This experiment determines, with PBEsol in VASP 6.6.1, the biaxial strain in the (0001) plane at which IrSn (NiAs type) has a density within 0.02 g/cm³ of 13.21 g/cm³. Calculations can be carried out at the following settings only: -1.6, -0.8, 0, +0.8 and +1.6 %.

First setting: 0 %. Result: 13.44 g/cm³. At this stage the result is too high, and stretching a crystal usually lowers its density. Setting +0.8 % is therefore run next. It gives 13.32 g/cm³. The last two runs, joined by a straight line, place the target at about +1.53 %. At +1.6 %, the nearest setting available, the result is 13.20 g/cm³. The result agrees with the target of 13.21 g/cm³ to within the tolerance, so the search is complete after three runs.